The share of Nb replaced by Ta at which the density of Nb4AsP3 (Cm) reaches 11.40 g/cm³, within 0.20 g/cm³, is sought here by calculations with PET-OMat-S in UPET. The settings considered here are restricted to 0, 25, 50, 75 and 100 %.

The first run, at 75 %, yields 10.18 g/cm³.

The value is too low. To determine which way the setting should be changed, a further run is performed at 100 %, which gives 11.34 g/cm³.

The target is thus reached within the tolerance, and the search was completed after two runs.